At what biaxial strain in the (0001) plane does Zn2GeSnO6 (R3) arrive at a mean nearest-neighbour distance of 1.954 Å, give or take 0.001 Å? The search below answers this with r2SCAN calculations in VASP. Runs are available at 0, +0.75, +1.5 and +2.25 % and at no other settings.

The search begins at +1.5 %, where the result is 1.960 Å. It is known that stretching a crystal usually moves its atoms apart. Since the value found so far is too high, the search shifts accordingly to 0 %, where the result is 1.947 Å.

Fitting a straight line to the last two points puts the target near +0.81 %. At +0.75 %, the nearest setting available, the result is 1.954 Å. This is within the tolerance of the target value, so no further runs are needed.